Calculations with PBE in VASP 6.6.1 determine the biaxial strain in the (001) plane at which the density of FeCo3Ni3Pt (P4mm) comes to 10.855 g/cm³, within 0.007 g/cm³. Calculations are available only at -1.5, -1, -0.5 and 0 %.

At 0 %, the first result is 10.748 g/cm³. The current value is too low. It is known that stretching a crystal usually lowers its density, so the search moves to -0.5 % and obtains 10.793 g/cm³. A straight line through the last two runs reaches the target at about -1.19 %. The nearest available setting, -1 %, gives 10.834 g/cm³. The last step fell short in the right direction, so -1.5 %, further on, comes next: 10.870 g/cm³. Between the neighbouring settings -1.5 % and -1 %, the results pass the target 10.855 g/cm³ without either coming within the tolerance. Setting -1.5 % comes closest, with 10.870 g/cm³. By linear interpolation the target would be reached at about -1.29 %.